The volume per atom of MgGa2GeN4 (I-4) depends on the biaxial strain in the (001) plane. Using PBE in SIESTA, we search for the setting that brings it to 12.26 Å³, within 0.01 Å³. The setup permits calculations at -0.75, 0, +0.75 and +1.5 %, and no other values can be chosen.

The first run, at 0 %, gives 12.09 Å³. The value obtained so far is too low. Since stretching a crystal usually gives it more volume, the next run uses +1.5 %, which gives 12.26 Å³. Since this is within the tolerance, the search is complete.